### Selecting among point defects in crystals that contain cadmium by change in volume per atom

This search covers 10 point defects in crystals that contain cadmium. The goal is a change in volume per atom of −1.4 % within 0.1 %, and candidates are calculated one after another using PET-OMat-S+D3(BJ) in UPET. From earlier calculations, the distance to the site's neighbours of each candidate is already known:

```
candidate     crystal structure                                                                defect  mean distance to neighbours (Å)
CdHgBr4                   P-4m2  Se-doped, +0.75% biaxial strain in the (001) plane, cell of 24 atoms                           2.5479
ZnCdTe2                   P-4m2                                            Sb-doped, cell of 32 atoms                           2.9818
Cd2TeSe                     R3m                                            Zn-doped, cell of 28 atoms                           2.5836
Cd4Te3Se                   P3m1                                                              16.7% Sb                           2.8142
ZnCd2SeS2                  Imm2                                            Br-doped, cell of 30 atoms                           2.7961
Zn2Cd3Hg2Te7                R3m                                                              14.3% Sb                           2.8085
Cd5Se2S3                     Cm                                                                25% Bi                           2.8309
ZnCd2S3                    P3m1                                            Al-doped, cell of 24 atoms                           2.3190
Cd3HgSeS3                  P3m1                                                              16.7% In                           2.6565
CdS                    wurtzite                                            Zn-doped, cell of 36 atoms                           2.3642
```

In earlier results for point defects in crystals that contain cadmium, candidates with a larger distance to the site's neighbours mostly showed a larger change in volume per atom. That trend guides the selection here. Run 1: Br-doped ZnCd2SeS2, giving 1.3 %. Since the value is too high, the next choice is Zn-doped CdS, whose distance to the site's neighbours of 2.3642 Å is smaller. It yields −1.4 %. That meets the requirement, and this crystal is the one the search was after. The search took two runs.